### TaNbVN3 (Pm): control of the in-plane stress by variation of the biaxial strain in the (100) plane

For TaNbVN3 (Pm), the biaxial strain in the (100) plane is sought at which an in-plane stress of -18.35 GPa is obtained, with a tolerance of 2.00 GPa. All runs were carried out with PBE in VASP 6.6.1. The set of settings for which runs are possible is limited to -2.4, -1.2, +1.2 and +2.4 %.

Starting at +2.4 %, the calculation yields 16.18 GPa. The last value was found to be too high. This points to the side of +1.2 %, because more stretching needs more tensile stress, and a value of 8.38 GPa was obtained with that setting. A straight line through the last two results reaches the target at about -2.9 %. The nearest available setting, -2.4 %, gives -19.09 GPa. The result therefore agrees with the target of -18.35 GPa within the tolerance, so no further runs were made. In total, three runs were required.